Using PBEsol in the unnamed plane-wave code, runs on YGaN2 (P3m1) are made at several values of biaxial strain in the (0001) plane until the minimum optical phonon frequency comes to 113.90 cm⁻¹, within 0.90 cm⁻¹. It should be recorded that runs were possible at -2.4, -1.2, 0, +1.2 and +2.4 % and at no other settings.

Starting at 0 %, the calculation yielded 119.25 cm⁻¹.

As the value is too high and the direction is not yet known, a second point was calculated at +1.2 %. The result was 123.82 cm⁻¹.

According to a linear estimate based on the last two runs, the target lies at about −1.4 %. The nearest possible setting is −1.2 %, and it gave 114.33 cm⁻¹.

The target is thus met within the tolerance, and the search concludes.